# Tuning the electron affinity of SnPbSe2 (R-3m) by thickness of a film with (11-20) faces

Target: an electron affinity of 3.67 eV within 0.02 eV for SnPbSe2 (R-3m). Variable: thickness of a film with (11-20) faces. Calculations: HSE06, the unnamed code. Structural relaxation was done separately, with r2SCAN. The admissible settings are 4.3, 8.7, 13 and 17.3 Å, and no others.

At 4.3 Å, the first run gives 3.20 eV. Since the first run already sat at an end of the range and came out too low, every remaining candidate lies on one side of it. Next: 8.7 Å. Result: 3.42 eV.

The step helped but fell short. Going further, to 13 Å, gives 3.58 eV. Continuing in the same direction, to 17.3 Å: 3.68 eV. 3.68 eV at 17.3 Å is within the tolerance. Search finished after four runs.

The following table gives every run above, in chronological order.

| thickness (Å) | electron affinity (eV) |
|---|---|
| 4.3 | 3.20 |
| 8.7 | 3.42 |
| 13 | 3.58 |
| 17.3 | 3.68 |